Computational screening of crystals that contain tin by band gap

Using GPAW with r2SCAN, band gap is calculated candidate by candidate to find which of 11 crystals that contain tin reaches 3.286 eV within 0.090 eV. The structures used here come from relaxations with PBE.

For every candidate, mean atomic mass is known in advance:

| candidate | structure | mean atomic mass (u) |
|---|---|---|
| Si2SnCO8 | P3 | 26.24 |
| Si3Sn | R3m | 50.74 |
| TiSnPb2O6 | P4/mmm | 67.70 |
| ZnSnN2 | R3m | 53.03 |
| MgSnO2 | P2_1/m | 43.75 |
| SrCaSn2O6 | Fm-3m | 46.11 |
| Cu12SiGeSn2 | Fmm2 | 68.79 |
| SnO2 | P3_121 | 50.24 |
| TaSn | WC type | 149.83 |
| FeCo2SnC | P4/mmm | 60.89 |
| Y2MgAg2Sn | P3m1 | 89.43 |

Within crystals that contain tin, previous results link a higher mean atomic mass mostly to a smaller band gap. The next candidate is chosen with this in mind.

The calculation for Cu12SiGeSn2 comes first and returns 0.000 eV. A lower mean atomic mass is needed, and Si2SnCO8 (26.24 u) is calculated next, returning 3.225 eV. This crystal is the one sought, and the search ends after two runs.